## Determination of the pressure at which HfTiO4 (P-4m2) attains a specified lattice parameter a

At which pressure does the lattice parameter a of HfTiO4 (P-4m2) come to 3.4645 Å, to within 0.0020 Å? This is answered here by r2SCAN calculations using VASP. Runs are limited to the following settings: 0, 3, 6 and 12 GPa.

The first run, at 6 GPa, gives 3.4524 Å.

The current value being too low, the next setting is taken on the side indicated by the fact that pressure usually shortens the lattice parameters. At 3 GPa, 3.4640 Å is found.

The result agrees with the target, 3.4645 Å, to within the tolerance. The search is therefore stopped.